I ask at which pressure the lattice parameter c of LaFeAsO (P4/nmm) reaches 8.4607 Å, within 0.0400 Å, and answer it with SCAN calculations in VASP. The available settings are limited to 0, 4, 8, 12 and 16 GPa. No other settings can be run.

The first run, at 0 GPa, gives 8.5772 Å. The value so far is too high. Since pressure usually shortens the lattice parameters, I move to 4 GPa, which gives 8.3973 Å. Since the settings 0 GPa and 4 GPa are adjacent and bracket 8.4607 Å without either coming within the tolerance, no setting satisfies the target. I take 4 GPa, with 8.3973 Å, as the closest result. Linear interpolation between the two suggests about 2.6 GPa.